Screening crystals that contain nitrogen for a given minimum direct gap

This section looks for a minimum direct gap of 0.7 eV, within 0.1 eV, among 16 crystals that contain nitrogen. We compute the minimum direct gap of each candidate separately, with PBEsol in CP2K. All structures were first relaxed with PBE. The calculations here used those structures. The known mean atomic mass of the candidates is as follows.

\begin{tabular}{lrr}
\hline
candidate & structure & mean atomic mass (u) \\
\hline
Al7BN8 & P3m1 & 19.5 \\
GaAlN2 & Pca2\_1 & 31.2 \\
Si3N4 & P31c & 20.0 \\
Ge5SnN8 & Pm & 42.4 \\
Si3Ge2SnN8 & Pm & 32.9 \\
NbN & I4\_1md & 53.5 \\
Sc2Al3BN6 & P3m1 & 22.1 \\
Sc3In2N5 & R-3m & 43.5 \\
Ge5SnN8 & R-3m & 42.4 \\
ScGa2InN4 & P3m1 & 44.4 \\
Al7InN8 & P3m1 & 26.0 \\
Ge2N2O & Cmc2\_1 & 37.9 \\
ScAlN2 & C2/m & 25.0 \\
YSc3Al2N6 & C2 & 30.1 \\
Al3InB2N6 & P3m1 & 25.1 \\
Sc4InN5 & R-3m & 36.5 \\
\hline
\end{tabular}

In earlier results for crystals that contain nitrogen, the mean atomic mass and the minimum direct gap mostly move in opposite directions. A higher mean atomic mass thus points to a smaller minimum direct gap. This guides the choice. ScAlN2 is calculated first. It gives 2.4 eV. This lies above the target. We therefore try Ge5SnN8 (Pm), whose mean atomic mass is higher, at 42.4 u. Its result is 1.3 eV. A straight line through the last two results puts the target at a mean atomic mass of about 51.9 u. Of the crystals left, NbN comes nearest, with 53.5 u. It gives 0.6 eV. This is the crystal that was looked for. The search took three runs.